Determination of the pressure at which InCuO2 (R-3m) attains a specified maximum zone-centre phonon frequency without LO shift

At which pressure does the maximum zone-centre phonon frequency without LO shift of InCuO2 (R-3m) come to 681.5 cm⁻¹, to within 3.0 cm⁻¹? This is answered here by PBEsol calculations using VASP. The available settings are restricted to 0, 3, 6 and 9 GPa.

Starting at 0 GPa, the calculation yields 655.5 cm⁻¹. The first run was made at an extreme of the available settings, and the value obtained was too low. Only the settings on one side therefore remain, and 3 GPa is taken next. It gives 674.1 cm⁻¹.

The result moved toward the target without reaching it. Continuing to 6 GPa gives 691.3 cm⁻¹. The search ends without a suitable setting. The neighbouring settings 3 GPa and 6 GPa give results on either side of the target, 681.5 cm⁻¹, and both lie outside the tolerance. The nearest result, 674.1 cm⁻¹, belongs to 3 GPa. Linear interpolation places the target at about 4.3 GPa.